Task: among 15 crystals of three elements, find one with an effective electron mass of 0.615 mₑ, within 0.030 mₑ. Each candidate is calculated in turn with PBEsol in the unnamed plane-wave code.

The table below gives the band gap for each candidate. The values come from earlier calculations.

| candidate | band gap (eV) |
|---|---|
| Rb2KF3 (C2/c) | 5.758 |
| Hf2N2O (Cmc2_1) | 3.307 |
| KLi7O4 (P-43m) | 3.960 |
| KTaO3 (cubic perovskite) | 2.135 |
| MgZn4O5 (C2/m) | 1.372 |
| YAl3O6 (R3) | 5.006 |
| ZnCd2Te3 (Cmc2_1) | 0.842 |
| Ba3Bi2O6 (I4/mmm) | 0.333 |
| BaPdO3 (P6_3/mmc) | 1.378 |
| MgBe7C4 (P-43m) | 0.892 |
| MgZr2O5 (Cmcm) | 4.337 |
| Li2SeO4 (P2_1/c) | 4.187 |
| MgBeC (half-Heusler) | 0.865 |
| CaMg5N4 (C2) | 1.094 |
| SiGeO4 (Pmn2_1) | 2.900 |

For crystals of three elements, those with a larger band gap mostly have a larger effective electron mass. This guides the choice. The calculation for BaPdO3 comes first. It gives an effective electron mass of 0.960 mₑ. The value is too high. A smaller band gap should help, so we try Ba3Bi2O6 (0.333 eV). It gives 0.610 mₑ. This crystal fits. The search stops here.